Which of 10 crystals that contain aluminium has a shear modulus of 27.24 GPa, within 5.00 GPa? To answer this, the shear modulus was calculated for one candidate at a time with PET-MAD-S 1.6+D3(BJ) in UPET 0.3.1.

For reference, the table below lists the mean nearest-neighbour distance of all candidates, taken from earlier calculations.

| candidate | mean nearest-neighbour distance (Å) |
|---|---|
| AlN (wurtzite) | 1.88 |
| Sc5Al3N8 (Cmm2) | 2.10 |
| Y2AlGa2InN6 (P1) | 1.99 |
| Al2SiO5 (P-1) | 1.71 |
| AlGaIn2S6 (R3) | 2.44 |
| AlGaIn4Sb2As4 (C2) | 2.59 |
| ScAl2InN4 (R-3m) | 2.11 |
| ZnAlInS4 (I-4) | 2.30 |
| Y2AlGa3In2N8 (Pm) | 2.00 |
| AlGa2N3 (P3m1) | 1.91 |

Earlier results for crystals that contain aluminium show that those with a larger mean nearest-neighbour distance mostly have a lower shear modulus. This trend guided the choice of candidates.

The first candidate is AlN, with a calculated shear modulus of 127.21 GPa. The value lies above the target. The search therefore moves to ZnAlInS4, whose mean nearest-neighbour distance of 2.30 Å is larger, and obtains 25.82 GPa. The search stops with ZnAlInS4, which gives 25.82 GPa and so meets the target.